**MoS2 (P6_3/mmc): setting the in-plane stress by biaxial strain in the (0001) plane**

This section looks for the biaxial strain in the (0001) plane that brings the in-plane stress of MoS2 (P6_3/mmc) to 9.7 GPa within 1.0 GPa. Each run is a MACE-MPA-0+D3(BJ) calculation in MACE 0.3.16. The available settings are -3, -1.5, +1.5 and +3 %. Nothing in between can be computed.

The first setting is -3 %, which gives -13.3 GPa. It helps to remember that more stretching needs more tensile stress. Our value is too low, so +1.5 % is the next setting on the right side, and it gives 5.1 GPa. Drawing a straight line through the last two results, the target lies near +2.6 %. The nearest available setting, +3 %, gives 9.4 GPa. This value is close enough to the target, and we stop after three runs.

The following table gives each run mentioned so far, in the order in which it was made.

```
strain (%),in-plane stress (GPa)
-3,-13.3
1.5,5.1
3,9.4
```